# How pressure controls the volume per atom of LiNbO3 (R-3c)

At what pressure does the volume per atom of LiNbO3 (R-3c) reach 10.6 Å³, within 0.1 Å³? Calculations with PBEsol in VASP 6.6.1 answer this. The choice of settings is fixed. Calculations can be done at 0, 4, 8, 12 and 16 GPa, and at no other values.

At 4 GPa, the first run gives 10.3 Å³. Our value is too low. Because pressure lowers the volume per atom, the search moves toward 0 GPa. That run gives 10.6 Å³. The result matches 10.6 Å³ within the tolerance. We stop here.